Search among crystals of space group Pmm2 that contain selenium for a crystal with a given lattice parameter a

Among 11 crystals of space group Pmm2 that contain selenium, we look for one with a lattice parameter a of 4.04 Å within 0.02 Å, calculating candidates one at a time with r2SCAN in GPAW. The mean atomic mass of each candidate is already known:

| candidate | mean atomic mass (u) |
|---|---|
| CdPbSeS | 107.66 |
| MgPbSeS | 85.63 |
| MgZnTeSe | 74.06 |
| InCuSeS | 72.35 |
| GaCuSeS | 61.08 |
| MgSnSeS | 63.51 |
| MgHgTeSe | 107.87 |
| Cd2Hg2SeS3 | 100.14 |
| CdHgSeS | 106.01 |
| MgCdTeSe | 85.82 |
| BeCdTeSe | 82.00 |

The choice uses the trend found earlier for crystals of space group Pmm2 that contain selenium: a higher mean atomic mass mostly comes with a larger lattice parameter a.

First, InCuSeS is calculated, giving 4.01 Å. This is too low, so a crystal with a higher mean atomic mass follows: BeCdTeSe (82.00 u), which gives 4.05 Å. This is the crystal sought, and the search ends.